## The band gap of MgAg2SiS4 (I-4) as a function of biaxial strain in the (001) plane

The question for MgAg2SiS4 (I-4) is at which biaxial strain in the (001) plane its band gap reaches 1.55 eV, within 0.01 eV. We answer it with PBEsol calculations in VASP 6.6.1. Runs exist for 0, +1.5, +3 and +4.5 % and for no other settings, so the question has to be answered on this grid.

The first run, at 0 %, gives 1.72 eV. Since the first run, made at the end of the range, gave a value that was too high, every setting that could lower it lies on the same side. We take +3 % next and find 1.61 eV.

A straight line through the last two runs reaches the target at about +4.6 %. The nearest setting available is +4.5 %, which gives 1.55 eV. With this value inside the tolerance, the search is complete after three runs.